### Screening crystals of space group C2/m by mean nearest-neighbour distance

This search asks which of 12 crystals of space group C2/m has a mean nearest-neighbour distance of 3.06 Å, within 0.04 Å. We calculate the mean nearest-neighbour distance with PET-OMAD-S in UPET, one candidate at a time. Each candidate comes with a known mean atomic mass, listed below.

| candidate | mean atomic mass (u) |
|---|---|
| Ta2Nb2VN5 | 67 |
| Sn3Sb2Te6 | 124 |
| Hf3Ti2NbN6 | 67 |
| Pb2TeS | 144 |
| La4AlAgSn2 | 116 |
| Cu5Pt | 85 |
| Cs3I2Br | 122 |
| In2Ni3Sb2 | 93 |
| Na3In2CoO6 | 38 |
| Ge8TeSe7 | 79 |
| VPO5 | 23 |
| Hf2VC3 | 74 |

The search draws on a trend from earlier results: crystals of space group C2/m with a higher mean atomic mass mostly have a larger mean nearest-neighbour distance. First, we calculate In2Ni3Sb2 and obtain 2.59 Å. Too low, so we choose Cs3I2Br, whose mean atomic mass is higher at 122 u. Its result is 3.76 Å. From a straight line through the last two points, the target lies at a mean atomic mass near 105 u. The nearest remaining crystal, La4AlAgSn2 at 116 u, returns 3.05 Å. The result falls within the tolerance of the target, so this crystal is the one sought, found after three runs.